We want to find the biaxial strain in the (001) plane at which MgO2 (Pa-3) has a minimum optical phonon frequency of 212.1 cm⁻¹, allowing a tolerance of 0.9 cm⁻¹. The calculations use PBEsol in the unnamed plane-wave code. We were able to run the calculations at -4.5, -3, -1.5 and 0 %, and at no other settings.

A first calculation at 0 % gives a value of 216.1 cm⁻¹.

The starting setting was at one end of the range, and the value it produced is too high. This leaves only settings on one side to try. We therefore continue with −1.5 %, which yields 212.3 cm⁻¹. The search is therefore complete after two runs.